### Finding the pressure that gives B3AsPN (Cm) a chosen lattice parameter c

For B3AsPN (Cm), we search for the pressure at which the lattice parameter c equals 5.3343 Å within 0.0040 Å. All runs use r2SCAN in VASP. Only 0, 2.5, 5 and 10 GPa are available as settings for the runs.

We start at 0 GPa and obtain 5.3544 Å. The current result is too high. We use the fact that pressure usually shortens the lattice parameters and choose 5 GPa as the next setting. This run gives 5.3119 Å. Through the last two results, a straight line hits the target near 2.4 GPa. At 2.5 GPa, the nearest setting we can use, we get 5.3326 Å. We accept this result, since it falls within the tolerance around the target 5.3343 Å. The search ends after three runs.